## The band gap of crystals that contain antimony: selecting a candidate with a desired value

Which of 13 crystals that contain antimony has a band gap of 0.497 eV, to within 0.020 eV? To answer this, the band gap is calculated with AM05 in ABINIT for one candidate at a time. The crystal structures had been relaxed beforehand with PBEsol.

The following table lists the candidates together with their known mean atomic mass.

| candidate | structure | mean atomic mass (u) |
|---|---|---|
| GaInSb2 | R3m | 107 |
| ZnSiSbP | I2_12_12_1 | 62 |
| ZnSiSbAs | I2_12_12_1 | 73 |
| Ga4SbAsP2 | Pmm2 | 67 |
| ZnSiBiSb | I2_12_12_1 | 106 |
| InAlSb2 | R3m | 96 |
| AlGaInSb3 | P3m1 | 96 |
| InSb | Immm | 118 |
| AlGa3Sb2P2 | Pmm2 | 68 |
| Li2PdSb | F-43m | 61 |
| Al2GaSb3 | P3m1 | 81 |
| Al4SbAsP2 | Pmm2 | 46 |
| LiBeSb | P4/nmm | 46 |

Among crystals that contain antimony, a higher mean atomic mass has in earlier results mostly gone together with a smaller band gap. The search draws on this tendency.

1. The first candidate is AlGa3Sb2P2, for which the band gap comes out as 0.280 eV.
2. Since the value falls short of the target, the next candidate should have a lower mean atomic mass. The choice falls on Al4SbAsP2 (46 u), which gives 0.478 eV.

This identifies the crystal sought, and the search concludes after two runs.